### Adjusting share of C replaced by Ge to reach a specified volume per atom in SiC (zinc blende)

Target: a volume per atom of 15.152 Å³ (tolerance 0.600 Å³) for SiC (zinc blende), to be reached by adjusting the share of C replaced by Ge. Method HSE06, code unnamed. No settings other than 0, 25, 50, 75 and 100 % can be run.

A first calculation at 100 % yields 21.384 Å³.

The value from the first run, taken at a range limit, exceeds the target. The search continues on the one open side with 50 %, which gives 15.039 Å³.

That meets the target of 15.152 Å³. Search complete.